Consider 12 crystals that contain titanium. Using PBE in VASP 6.6.1, we calculate the density of states near the Fermi level candidate by candidate until one reaches 1.68 states/eV per atom within 0.02 states/eV per atom.

The mean nearest-neighbour distance of every candidate is already known from earlier calculations, and the values are collected in the following table.

| candidate | structure | mean nearest-neighbour distance (Å) |
|---|---|---|
| Ti3CoSi3Ge | Pm | 2.4641 |
| Ti2Ta2NbSi5 | R3m | 2.5558 |
| Hf3TiC4 | P4/mmm | 2.2430 |
| Ca2TiMoO6 | Fm-3m | 2.1211 |
| TiSbTe2Se2 | Pm | 2.6806 |
| TiAlRh2 | P4/mmm | 2.6487 |
| ZrTi3N4 | C2/m | 2.1168 |
| TiAl2Cu | Imm2 | 2.6640 |
| NaTi2O3 | P-3m1 | 2.1500 |
| TiNb2N3 | I4/mmm | 2.1489 |
| Ti2PN | P4/mmm | 2.3301 |
| HfTi3 | Pmmm | 2.8834 |

To guide the choice, we use what earlier results for crystals that contain titanium show, namely that a larger mean nearest-neighbour distance usually comes with a higher density of states near the Fermi level.

We start with Ti3CoSi3Ge, for which the calculation gives 0.61 states/eV per atom. We are below the target and therefore move to a larger mean nearest-neighbour distance. For TiSbTe2Se2, at 2.6806 Å, we find 0.38 states/eV per atom. Contrary to our rule of thumb, TiSbTe2Se2 takes us further from the target. Clearly the mean nearest-neighbour distance does not decide everything, and the search goes on. We are below the target and therefore move to a larger mean nearest-neighbour distance. For HfTi3, at 2.8834 Å, we find 1.68 states/eV per atom. This crystal is therefore the one we were looking for.